Our aim was to find a candidate among 12 point defects in crystals that contain gallium with a maximum gap near the Fermi level within 0.100 eV of 1.673 eV. The calculations were done one crystal at a time in VASP 6.6.1 with LDA. From earlier calculations we already know the distance to the site's neighbours for every candidate. These values are shown here:

```
candidate   crystal structure                                                              defect  mean distance to neighbours (Å)
GaIn2AsP2                P3m1                                          Zn-doped, cell of 24 atoms                            2.411
Al5Ga3N8                   Cm                                                             12.5% C                            1.972
AlGa5AsP5                  Pm                                          Zn-doped, cell of 24 atoms                            2.331
GaAlP2                   P3m1                                           C-doped, cell of 36 atoms                            2.007
GaAl3N4                  P3m1                                           C-doped, cell of 32 atoms                            1.943
AlGaSbAs                 P3m1  Ge-doped, −2% biaxial strain in the (0001) plane, cell of 36 atoms                            2.398
Ga3As2P                  P3m1                                          Si-doped, cell of 36 atoms                            2.349
AlGa2InO6                  R3                                          Pb-doped, cell of 40 atoms                            2.290
Al2GaP3                  P3m1                                          Zn-doped, cell of 24 atoms                            2.332
Al5GaN6                  P31m                                                            6.67% Zn                            1.979
Al3Ga3As5P               P3m1                                          Te-doped, cell of 48 atoms                            2.650
GaIn5P6                    Pm                                          Zn-doped, cell of 24 atoms                            2.347
```

To pick candidates, we used a trend from earlier results for point defects in crystals that contain gallium. There, a larger distance to the site's neighbours mostly comes with a smaller maximum gap near the Fermi level.

We started with Zn-doped AlGa5AsP5, which gives 1.096 eV. The value is below the target, so we picked Pb-doped AlGa2InO6, which has a smaller distance to the site's neighbours (2.290 Å). Its result is 1.634 eV. This matches 1.673 eV within the tolerance, so the search is over.